Which of 8 films with (11-20) faces that contain arsenic has a work function of 4.881 eV, within 0.050 eV? To find out, I calculated the work function of the candidates one at a time with PBE in Quantum ESPRESSO 7.5.

For each candidate, the mean nearest-neighbour distance has been calculated previously and is given in the following table.

```
candidate,crystal structure,film,mean nearest-neighbour distance (Å)
BeGeAsP(11-20),R3m,5.7 Å,2.231
NiAs(11-20),NiAs type,9.1 Å,2.368
La2Au2SnAs(11-20),P-6m2,9.4 Å,2.825
B4AsPN2(11-20),R3m,4.5 Å,1.624
CoNiAs2(11-20),P-3m1,7.2 Å,2.329
ScAlAs2(11-20),R-3m,5.7 Å,2.612
TiAs(11-20),P6_3/mmc,9.1 Å,2.500
AlBAs2(11-20),R3m,5.6 Å,2.168
```

Among films with (11-20) faces that contain arsenic, a larger mean nearest-neighbour distance has mostly gone together with a smaller work function in earlier results, and this guided the search. The first calculation, for B4AsPN2(11-20), gave 5.274 eV. Since this exceeds the target, I turned to a crystal with a larger mean nearest-neighbour distance, namely AlBAs2(11-20) (2.168 Å), and obtained 4.949 eV. On a straight line through the two latest results, the target corresponds to a mean nearest-neighbour distance of about 2.282 Å. Among the remaining crystals, CoNiAs2(11-20) is closest at 2.329 Å. It gave 4.956 eV. With CoNiAs2(11-20) the result moved the wrong way, contrary to expectation from the mean nearest-neighbour distance. Other factors evidently play a part, and I carried on with the search. As the value was too high, I moved to NiAs(11-20), whose mean nearest-neighbour distance of 2.368 Å is larger. It gave 4.851 eV. The search can stop here, as this crystal matches the target value, 4.881 eV.